### Selecting from crystals that contain caesium by minimum direct gap

Among 12 crystals that contain caesium, one with a minimum direct gap within 0.200 eV of 5.099 eV is sought. Calculations with mBJ in VASP are run for one candidate at a time. All structures were first relaxed with r2SCAN, and these relaxed structures were used here. The mean atomic mass is already known for every candidate and is listed below.

| candidate | mean atomic mass (u) |
|---|---|
| CsSrCl3 (cubic perovskite) | 65.4 |
| CsBiF4 (R-3m) | 69.6 |
| CsTlCl3 (Fm-3m) | 88.7 |
| CsHgF3 (cubic perovskite) | 78.1 |
| Cs2O (R-3m) | 93.9 |
| Cs2LiScCl6 (R-3m) | 53.0 |
| CsCdP (P4/nmm) | 92.1 |
| Cs2AgBiCl6 (Fm-3m) | 79.5 |
| Cs2LiLuCl6 (R-3m) | 66.0 |
| Cs2RbBiF6 (Fm-3m) | 67.4 |
| CsCdAs3O6 (R3) | 51.5 |
| CsGaO2 (Fd-3m) | 58.7 |

Among crystals that contain caesium, a higher mean atomic mass has mostly gone with a smaller minimum direct gap in earlier results, and the search uses this as a guide.

1. First in line is Cs2LiLuCl6, with a minimum direct gap of 6.803 eV.
2. The result exceeds the target. Moving to a higher mean atomic mass, the next candidate is Cs2AgBiCl6 (79.5 u), which gives 3.502 eV.
3. Drawing a straight line through the last two points, the target lies near a mean atomic mass of 73.0 u. The closest candidate left is CsBiF4, at 69.6 u, with a result of 5.862 eV.
4. Since the value is above the target, a candidate with a higher mean atomic mass is chosen: CsHgF3, at 78.1 u. Its result is 5.192 eV.

This is the crystal that was looked for, so the search ends here.